The task: find one of 14 films with (10-10) faces that contain tellurium whose electron affinity is 3.298 eV, within 0.040 eV. We calculate candidates one by one with HSE06@PBE in GPAW. The crystal structures come from an earlier relaxation with PBE.

Earlier work gives us the band gap for all candidates. The table collects them.

```
candidate	crystal structure	film	band gap (eV)
Zn3TeS2(10-10)	–	10 Å, Te at the surface	1.61
BeTe(10-10)	wurtzite	13.8 Å	2.75
Mg3Te2S(10-10)	–	12 Å, S at the surface	3.10
Zn4TeS3(10-10)	–	13 Å, Te at the surface	1.54
Mg6Te2SeS3(10-10)	P31m	19.2 Å	3.14
Mg3Cd3Te2SeS3(10-10)	P31m	19.5 Å	2.24
Mg3Te2Se(10-10)	P6_3mc	7.8 Å	3.01
Zn3Te2Se(10-10)	–	11 Å, Se at the surface	2.20
ZnTe(10-10)	wurtzite	11.3 Å	2.40
MgTe(10-10)	wurtzite	16.0 Å	3.16
Pb3Te2Se(10-10)	P-3m1	7.9 Å	1.08
HgTe(10-10)	P3_221	15.1 Å	1.38
Zn3Te2S(10-10)	–	11 Å, S at the surface	2.06
Zn3Te2O(10-10)	–	11 Å, O at the surface	1.28
```

Earlier results for films with (10-10) faces that contain tellurium show that those with a larger band gap mostly have a smaller electron affinity. We use this to guide the choice.

Candidate one is MgTe(10-10). The calculation gives 3.148 eV. The value falls short. We choose Mg3Te2Se(10-10), whose band gap of 3.01 eV is smaller. The calculation yields 3.199 eV. Fit a straight line to the last two results. The target sits at a band gap of about 2.72 eV. BeTe(10-10), with 2.75 eV, is the best match left and yields 2.826 eV. Against expectation, BeTe(10-10) takes us further from the target. Other factors besides the band gap matter. We keep searching. We need a higher value, so we move to a smaller band gap. Zn3Te2S(10-10) has 2.06 eV and gives 3.940 eV. The last two results give a linear estimate: a band gap of about 2.46 eV. We take ZnTe(10-10), at 2.40 eV, as the nearest remaining candidate. It gives 3.302 eV. This crystal meets the target. No further calculation is needed.